A density of 8.4 g/cm³, within 0.2 g/cm³, is to be found among 16 crystals that contain oxygen. Calculations with MACE-MPA-0+D3(BJ) in MACE are carried out for one candidate at a time. The candidates are listed below together with their mean atomic mass, which is already known.

```
candidate	structure	mean atomic mass (u)
HfO2	P4_2/mnm	70.16
Li2TiTeO6	R3	28.53
Zr3Hf3SN6O2	Cm	63.82
HfGeO4	Pc	52.52
HfGe3O8	C2/m	43.70
Hf3SnO8	P-43m	65.18
LuGa3O6	R3	48.01
Hf2GeSnO8	I-4m2	56.36
NaSc2AgO4	C2/m	35.60
Y2TiSnO6	R32	44.04
Li2SnTeO6	R3	35.62
La2YScO6	Cm	50.77
Na2TaNbO6	P4/m	41.58
Ba2TaBiO6	C2/m	76.06
Y2AsPO8	I-4m2	34.31
MgGa4CdO8	F-43m	38.83
```

In earlier results for crystals that contain oxygen, the density mostly rises with the mean atomic mass, a higher mean atomic mass going with a higher density. This trend guides the selection.

For the first candidate, HfGe3O8, the calculation gives 7.1 g/cm³.

Since the value falls short of the target, a candidate with a higher mean atomic mass is chosen, namely HfGeO4 (52.52 u). The calculation yields 8.3 g/cm³.

With this, the crystal that was sought has been found.